Among 14 crystals that contain silicon, one with an effective hole mass of 0.384 mₑ to within 0.090 mₑ is sought. Candidates are calculated one after another, using PBEsol in VASP.

Values of minimum direct gap for the candidates, as obtained in earlier calculations, are collected below.

\begin{tabular}{lr}
\hline
candidate & minimum direct gap (eV) \\
\hline
TaInSi2O8 (I-4m2) & 4.0 \\
NbCoSi (half-Heusler) & 1.1 \\
Y2Ni2SiTe (R3m) & 0.7 \\
TiSi3O8 (P3m1) & 4.4 \\
HfSiSn2O8 (I-4) & 2.4 \\
BaNa2SiS4 (I-42m) & 2.9 \\
SiC7 (P-43m) & 2.7 \\
MnSiN2 (Pna2\_1) & 1.4 \\
HfSi3O8 (Cmmm) & 3.3 \\
HfSi5N8 (F-43m) & 3.4 \\
Si9Ge (R3m) & 1.3 \\
Y3Si6N11 (P4bm) & 3.0 \\
HfTiSi2O8 (I-4m2) & 2.8 \\
SiC7 (P3m1) & 3.0 \\
\hline
\end{tabular}

Earlier results show that for crystals that contain silicon the effective hole mass is mostly larger when the minimum direct gap is larger. The choice of candidates follows this trend.

Starting with HfSiSn2O8, the calculated effective hole mass is 2.916 mₑ. This is above the target, so a crystal with a smaller minimum direct gap is taken next: Y2Ni2SiTe, with a minimum direct gap of 0.7 eV. It gives 0.346 mₑ. The value is within the tolerance of the target, so this is the crystal that was looked for, and two runs were needed.